## A crystal with a specified band gap from among crystals of four elements

Among 16 crystals of four elements, we searched for one with a band gap of 2.37 eV, within 0.20 eV, calculating one candidate at a time with VASP 6.6.1 at the PBEsol0 level. The geometries were taken from earlier relaxations performed with PBE. The following table lists the mean atomic mass, already known, for each of the candidates.

| candidate | structure | mean atomic mass (u) |
|---|---|---|
| Ga5Sb2As2P | Cm | 77.30 |
| Ba2TiSnO6 | Pmm2 | 53.72 |
| Ba2TiSnO6 | P4/mmm | 53.72 |
| CdSiSbN | P3m1 | 69.07 |
| LaSc2AlO6 | R3 | 35.18 |
| Al2In4As3P3 | P3m1 | 69.24 |
| Li2ZrWO6 | R3 | 38.49 |
| GeSnPb2Cl8 | P2/m | 74.11 |
| Al3InAs3N | Pmm2 | 54.32 |
| Ba2ScNbO6 | P4/mmm | 50.85 |
| KLiICl | R3m | 52.10 |
| BaSrZr2O6 | P4/mmm | 50.34 |
| Mg2ZrSiO6 | R3 | 26.39 |
| Mg2VInO6 | Cc | 31.04 |
| ZnCdSeS | P3m1 | 72.21 |
| BaSrHf2O6 | P4/mmm | 67.79 |

Since earlier results for crystals of four elements show that a higher mean atomic mass mostly goes with a smaller band gap, the candidates are chosen with this in mind.

A first calculation for LaSc2AlO6 gives 6.49 eV.

With the result above the target, we turned to CdSiSbN, whose mean atomic mass of 69.07 u is higher, and found 0.85 eV.

On a linear estimate from the two most recent results, the target corresponds to a mean atomic mass near 59.94 u. The closest remaining candidate is Al3InAs3N, at 54.32 u. Its result is 1.24 eV.

With the result below the target, we turned to Ba2ScNbO6, whose mean atomic mass of 50.85 u is lower, and found 2.53 eV.

Ba2ScNbO6 reaches 2.53 eV and thus meets the target, after a total of four runs.